The question is which of 14 crystals that contain indium has a maximum zone-centre phonon frequency without LO shift equal to 336.04 cm⁻¹ to within 20.00 cm⁻¹. Candidates are calculated one after another with r2SCAN+D3(BJ), using the unnamed plane-wave code.

Table: bulk modulus of each candidate, taken from earlier calculations.

| candidate | bulk modulus (GPa) |
|---|---|
| InSbTeSe2 (R3m) | 35 |
| In4AsP3 (Cm) | 68 |
| YSc2InN4 (I4/mmm) | 196 |
| GaInCu2O4 (P-3m1) | 156 |
| InAs (zinc blende) | 60 |
| AlInCu2O4 (P-3m1) | 161 |
| In4Se3S (P3m1) | 28 |
| GaInN2 (R-3m) | 215 |
| Al3Ga2InP6 (P31m) | 88 |
| ZnGaIn3CdO8 (R3m) | 160 |
| YScInN3 (P3m1) | 191 |
| Sc3In2N5 (I4/mmm) | 207 |
| LuInCu2O4 (P-3m1) | 141 |
| ScGaIn2O6 (R3) | 193 |

For crystals that contain indium, earlier results indicate that bulk modulus and maximum zone-centre phonon frequency without LO shift mostly rise together: a higher bulk modulus goes with a higher maximum zone-centre phonon frequency without LO shift. This relation is used to select candidates.

1. For GaInCu2O4, the first crystal calculated, the maximum zone-centre phonon frequency without LO shift comes out as 748.88 cm⁻¹.
2. Since the value exceeds the target, the search moves to a lower bulk modulus. InSbTeSe2, at 35 GPa, gives 196.70 cm⁻¹.
3. Linear estimate: target at bulk modulus ≈ 66 GPa. Nearest remaining candidate: In4AsP3, bulk modulus 68 GPa. Result: 335.73 cm⁻¹.

This crystal is the one sought, and the search ends.